Pressure as a route to a target minimum direct gap in Sc2Ge2O7 (C2/m)

The aim is to find the pressure at which Sc2Ge2O7 (C2/m) has a minimum direct gap of 4.58 eV, within 0.02 eV. Each run is a BEEF-vdW calculation in VASP. Runs can only be done at 0, 3, 6, 9 and 12 GPa.

The first setting is 0 GPa, and it gives 4.32 eV. An end setting was tried first, and the value it gave lies below the target. The remaining candidates are therefore all on one side. 3 GPa is next and yields 4.45 eV. Drawing a straight line through the last two results puts the target near 6.0 GPa. The next run is at 6 GPa, the nearest setting available, and gives 4.57 eV. This is within the tolerance, and the search ends after three runs.